# The share of Pd replaced by Ta at which Pd (fcc) reaches a given density of states near the Fermi level

This part of the data set asks at which share of Pd replaced by Ta the density of states near the Fermi level of Pd (fcc) reaches 1.751 states/eV per atom, within 0.030 states/eV per atom. The answer comes from calculations with r2SCAN in VASP. The settings covered by the runs are 0, 1.85, 3.7 and 6.25 %. No other settings can be checked with this data.

At 1.85 %, the first calculation gives 1.594 states/eV per atom. Since the value is too low and the direction is not yet known, a second run is made at 0 %. The result is 1.758 states/eV per atom.

Since this falls within the tolerance, the search is complete. Interpolated between the runs, the point where the value is exactly 1.751 states/eV per atom lies at about 0.08 %.